### Target in-plane stress of BaSn2PbO6 (Amm2) and the corresponding biaxial strain in the (001) plane

Calculations with PBEsol in GPAW were used to find the biaxial strain in the (001) plane at which BaSn2PbO6 (Amm2) attains an in-plane stress of -2.46 GPa, within 0.20 GPa. Calculations can be performed only at the following settings: -1, -0.5, +0.5 and +1 %.

The first run, at +0.5 %, gave 1.26 GPa.

Because more stretching needs more tensile stress, a value that is too high indicates on which side the next setting should lie. Accordingly, -1 % was tried, with a result of -2.45 GPa.

This result is within the tolerance, so the search was concluded.